Biaxial strain in the (100) plane and the volume per atom of Al5GaSb4AsP (Pm)

This search looked for the biaxial strain in the (100) plane that brought the volume per atom of Al5GaSb4AsP (Pm) to 27.370 Å³, within 0.060 Å³, using PET-OMat-S calculations in UPET 0.3.1. The settings open to the runs were limited to -0.75, 0, +0.75 and +1.5 %.

The search began at 0 %, which gave 27.253 Å³. The last value was too low. The next setting, +0.75 %, was taken from the side indicated by the fact that stretching a crystal usually gives it more volume, and the run gave 27.535 Å³. The search closed with no setting inside the tolerance. The results for 0 % and +0.75 %, two neighbouring settings, lay on either side of 27.370 Å³. Of these, 0 % was closer, giving 27.253 Å³. A linear estimate put the target at roughly +0.31 %.